## Minimum direct gap among crystals that contain zinc

Among 9 crystals that contain zinc, a crystal with a minimum direct gap within 0.10 eV of 3.84 eV is sought. Each candidate is calculated in turn with HSE06, using the unnamed code. Before these calculations, all structures had been relaxed with PBEsol.

The mean atomic mass of each candidate is already known and is listed below.

<table>
<tr><th>candidate</th><th>structure</th><th>mean atomic mass (u)</th></tr>
<tr><td>MgZn4Te5</td><td>R3m</td><td>92</td></tr>
<tr><td>Zn2Cd3Hg3Se8</td><td>Cmm2</td><td>106</td></tr>
<tr><td>Zn5Te2Se2S</td><td>R3m</td><td>77</td></tr>
<tr><td>Mg5Zn3O8</td><td>R3m</td><td>28</td></tr>
<tr><td>NaScZn4N4</td><td>P2/m</td><td>39</td></tr>
<tr><td>CaZnO2</td><td>P3m1</td><td>34</td></tr>
<tr><td>ZnCdO2</td><td>R3m</td><td>52</td></tr>
<tr><td>ZnO</td><td>wurtzite</td><td>41</td></tr>
<tr><td>Zn2Cd2TeS3</td><td>P3m1</td><td>72</td></tr>
</table>

Among crystals that contain zinc, a higher mean atomic mass has mostly gone with a smaller minimum direct gap in earlier results, and the search uses this as a guide.

1. The first candidate is Mg5Zn3O8, with a minimum direct gap of 4.24 eV.
2. The value is too high, so we turn to NaScZn4N4, whose mean atomic mass is higher at 39 u. Its result is 2.09 eV.
3. Joining the last two results by a straight line gives about 30 u as the mean atomic mass for the target. CaZnO2, with 34 u, is nearest among those left and gives 2.99 eV.

For the target of 3.84 eV, the computed values and the search rule place the required mean atomic mass between 28 u and 34 u. No remaining candidate has mean atomic mass in this range, so the search was stopped after three runs. The nearest value obtained was 4.24 eV, for Mg5Zn3O8.